**The minimum direct gap of AlN (rock salt) as a function of strain along [110] under uniaxial stress, with a search for a target value**

At which strain along [110] under uniaxial stress does the minimum direct gap of AlN (rock salt) reach 8.09 eV, within 0.01 eV? I answer this with HSE12 calculations in VASP 6.6.1. My calculations cover -3, -2, -1 and 0 % and nothing else.

My first run is at -3 % and yields 8.12 eV. At the extreme setting used first, the computed value is too high. The remaining settings lie on a single side, and -2 % is taken next. It gives 8.09 eV. This meets the target: at -2 % the value is 8.09 eV, after two runs.